Among 10 crystals of four elements, one with a transverse speed of sound of 3.73 km/s (tolerance 0.10 km/s) is sought. Candidates are calculated one after the other with PET-MAD-S 1.6 in UPET. The table below gives the mean nearest-neighbour distance of the candidates, as obtained in earlier calculations.

```
candidate	structure	mean nearest-neighbour distance (Å)
Si4Ge4PbC	R3m	2.300
HfW2MoN4	P-3m1	2.197
CsRbSr2Cl6	Amm2	2.987
Zr3Hf3CN5	P2/m	2.265
Ga6SbPS4	C2/m	2.532
Nb2VCN2	C2	2.171
Zr2HfTiN4	Pmm2	2.216
Zr2SbAs3S12	Pm	2.240
Ga2In4Sb3P3	C2	2.520
Re3WTe4S4	R3m	2.488
```

Since earlier results for crystals of four elements show that a larger mean nearest-neighbour distance mostly goes with a lower transverse speed of sound, the mean nearest-neighbour distance serves as a guide in this search.

Starting with Re3WTe4S4, we obtain a transverse speed of sound of 1.99 km/s. To bring the value up, we go to a smaller mean nearest-neighbour distance. The candidate Nb2VCN2, at 2.171 Å, gives 5.18 km/s. Following a straight line through the last two results, the target should lie near a mean nearest-neighbour distance of 2.315 Å. The closest remaining candidate, Si4Ge4PbC at 2.300 Å, gives 2.11 km/s. A straight line through the last two results places the target at a mean nearest-neighbour distance of about 2.232 Å. The closest remaining candidate is Zr2SbAs3S12 (2.240 Å), which gives 1.49 km/s. This does not follow the rule of thumb: Zr2SbAs3S12 takes the result away from the target. Other factors besides the mean nearest-neighbour distance play a part, and the search goes on. Since the value is too low, the next candidate is HfW2MoN4, with a smaller mean nearest-neighbour distance of 2.197 Å. Its result is 3.69 km/s. Since this is within the tolerance of the target, no further crystals need to be examined.